To find the biaxial strain in the (0001) plane at which AlGa3O6 (R3) has a minimum direct gap of 4.59 eV (within 0.02 eV), I ran a series of r2SCAN+D4 calculations with the unnamed plane-wave code. Runs are only possible at -0.8, 0, +0.8 and +1.6 %, so the answer has to come from one of those settings.

The search begins at 0 %, which gives 4.47 eV. That is lower than wanted. To find out in which direction to move, a second run was done at +1.6 %, with the result 4.10 eV. Drawing a straight line through the two most recent points puts the target near -0.52 %, so the next run is at -0.8 %, the closest setting available, and it yields 4.58 eV. That is within the tolerance of the target, so the search stops here.